Adjustment of biaxial strain in the (001) plane to obtain a given volume per atom in Mg4ZrSnO8 (P2/m)

Calculations with PBEsol in VASP 6.6.1 are used to identify the biaxial strain in the (001) plane that brings the volume per atom of Mg4ZrSnO8 (P2/m) to 11.737 Å³, within 0.030 Å³. Results can be obtained at 0, +1.5, +3 and +4.5 %, and at no other settings.

The first run, at 0 %, gives 11.277 Å³. The result so far is too low. The relation that stretching a crystal usually gives it more volume determines the side on which the search continues, and the calculation at +3 % yields 11.725 Å³. The target is thereby reached within the tolerance, and the search closes after two runs.